At what biaxial strain in the (100) plane does the maximum zone-centre phonon frequency without LO shift of YScInN3 (I4mm) come to 556 cm⁻¹, within a tolerance of 3 cm⁻¹? This is settled by calculations at the PET-OMAD-S level in UPET 0.3.1. Calculations are, however, available only at -2, -1, 0, +1 and +2 %, so the answer must be drawn from these settings alone.

Starting at 0 %, one obtains 583 cm⁻¹. This is too high, and a single run does not show in which direction to proceed, so a second run is made at +2 %. It gives 555 cm⁻¹. As this is within the tolerance of the target, the search is complete, having required two runs in all. By interpolation, the setting that gives precisely 556 cm⁻¹ is about +1.93 %.